## Adjusting the biaxial strain in its plane until BiSbSe3 (single layer) has the wanted film height

The task is to find the biaxial strain in its plane at which BiSbSe3 (single layer) has a film height of 6.817 Å, within 0.008 Å. I use LDA calculations in GPAW for it. I can run the calculations at 0, +0.75, +1.5 and +2.25 % and at no other settings.

At 0 %, the first run comes out at 6.875 Å. The first run was made at an extreme of the available settings, and the value obtained was too high. Only the settings on one side therefore remain, and +1.5 % is taken next. It gives 6.765 Å. From the last two runs, a linear estimate gives about +0.79 %. The nearest available setting is +0.75 %, and there I get 6.820 Å. That result is close enough to 6.817 Å, and the search ends after three runs.